**Screening films with (110) faces by minimum direct gap**

Goal: among 9 films with (110) faces, find one with a minimum direct gap of 0.45 eV, within 0.10 eV. Minimum direct gap is calculated one candidate at a time with LDA in CP2K. Mean nearest-neighbour distance of the candidates, from earlier calculations:

```
candidate	crystal structure	film	mean nearest-neighbour distance (Å)
GaAgSe2(110)	I-42d	8.4 Å	2.4114
YPO4(110)	I4_1/amd	12.2 Å	1.6586
In2SbAs(110)	I-42d	13.4 Å	2.6570
Ti3Sn3Se2S10(110)	–	8 Å, Se at the surface	2.3828
MgZnO2(110)	P4/mmm	8.6 Å	2.1006
TiO2(110)	rutile	6.5 Å	1.8331
ScAsO4(110)	I4_1/amd	7.1 Å	1.7636
MgO(110)	zinc blende	8.0 Å	1.9196
GaCuTe2(110)	–	8 Å, Te at the surface	2.5258
```

Among films with (110) faces, earlier results link a larger mean nearest-neighbour distance to a smaller minimum direct gap in most cases. The search uses this to pick the next candidate.

The first crystal calculated is ScAsO4(110), with a minimum direct gap of 3.29 eV. Result too high. Next candidate GaAgSe2(110), mean nearest-neighbour distance 2.4114 Å, larger than before. Result 1.38 eV. The result is above target, so In2SbAs(110), with a larger mean nearest-neighbour distance of 2.6570 Å, is next. It gives 0.52 eV. Target met. This crystal ends the search after three runs.